**Tuning the isotopically pure lattice thermal conductivity at 300 K of SrO (rock salt) through the pressure**

The task is to find the pressure at which SrO (rock salt) has an isotopically pure lattice thermal conductivity at 300 K of 30.96 W/(m K), within 0.80 W/(m K). Calculations with PET-OMat-S, run in UPET, provide the answer. The available runs cover 0, 4, 8, 12 and 16 GPa and nothing in between.

We start at 0 GPa and obtain 10.10 W/(m K). The search began at one boundary of the settings, where the value proved too low. Moving to the only side left, it tries 8 GPa and finds 23.75 W/(m K). Treating the change between the last two runs as linear, we expect the target near 12.2 GPa. The run at 12 GPa, the nearest available, gives 30.83 W/(m K). This lies close enough to the target to end the search.